# Biaxial strain in the (001) plane required for a target mean nearest-neighbour distance in Si2GeN4 (Pm)

Calculations with PET-MAD-S 1.6 in UPET 0.3.1 were used to find the biaxial strain in the (001) plane at which the mean nearest-neighbour distance of Si2GeN4 (Pm) came to 1.7477 Å, to within 0.0008 Å. Runs were available for -0.8, 0, +0.8 and +1.6 %, and only for these.

A first run was made at 0 %. It gave 1.7495 Å. The result up to this point was too high, and stretching a crystal usually moves its atoms apart. The search accordingly moved to -0.8 %, where the value was 1.7454 Å. For the target of 1.7477 Å, the search stopped at the neighbouring settings -0.8 % and 0 %, whose results lay on opposite sides of it and outside the tolerance. Of these, 0 % came closer, with 1.7495 Å. A straight-line estimate between the two gave about -0.35 %.